Choice of strain along [11-20] under uniaxial stress for a set mean nearest-neighbour distance of AlN (wurtzite)

The question is at which strain along [11-20] under uniaxial stress the mean nearest-neighbour distance of AlN (wurtzite) reaches 1.8855 Å, within 0.0008 Å. Calculations with PBEsol in VASP 6.6.1 answer it. Runs are available only at the following settings: -2.25, -1.5, -0.75 and 0 %.

At 0 % the result is 1.8915 Å.

The result up to now is too high. The relevant fact is that stretching a crystal usually moves its atoms apart. This points toward -1.5 %. At -1.5 % the value is 1.8837 Å.

The results at -1.5 % and 0 % bracket the target. A run at -0.75 % lies between them. Its value is 1.8875 Å.

The results for -1.5 % and -0.75 % straddle 1.8855 Å. The two settings are neighbours, so no setting lies between them. Neither result is close enough. The closest setting is -1.5 %, with a value of 1.8837 Å. The target would be reached at about -1.14 % on a straight line.